Goal: find, among 11 crystals of three elements, a crystal whose maximum zone-centre phonon frequency without LO shift is within 30.00 cm⁻¹ of 807.43 cm⁻¹. The maximum zone-centre phonon frequency without LO shift of each candidate is calculated separately with MACE-MPA-0+D3(BJ) in MACE.

Values of mean nearest-neighbour distance from earlier calculations are available for all candidates and are shown in the following table.

```
candidate,structure,mean nearest-neighbour distance (Å)
Si2CO6,C222,1.49
HfVO4,P-4m2,1.99
Mg4Zn3O7,R3m,2.12
HfSeS,P2/m,2.57
Mo3Se2S4,Cm,2.43
Hf3Si3N8,Pm,1.81
NaCoO2,R-3m,2.05
AsPO4,Pnma,1.59
ScGaO3,Pmn2_1,1.98
LuGaO3,R-3c,2.00
Ce2SnO6,P-3m1,2.26
```

For crystals of three elements, earlier results indicate that the maximum zone-centre phonon frequency without LO shift is mostly lower where the mean nearest-neighbour distance is larger. The choice of candidates follows this trend.

For HfVO4, the first candidate, the maximum zone-centre phonon frequency without LO shift comes out at 649.95 cm⁻¹. That is too low, so a crystal with a smaller mean nearest-neighbour distance comes next: Hf3Si3N8 (Pm), with a mean nearest-neighbour distance of 1.81 Å. It gives 865.33 cm⁻¹. From a straight line through the last two points, the target lies at a mean nearest-neighbour distance of about 1.86 Å, so ScGaO3, the nearest remaining candidate at 1.98 Å, is next and gives 745.17 cm⁻¹. With three runs completed, the results and the guiding rule narrow the mean nearest-neighbour distance of the wanted crystal to the range from 1.81 Å to 1.98 Å. The candidate list contains no untried crystal in this range, so the search ends here. The nearest result was 865.33 cm⁻¹, for Hf3Si3N8 (Pm).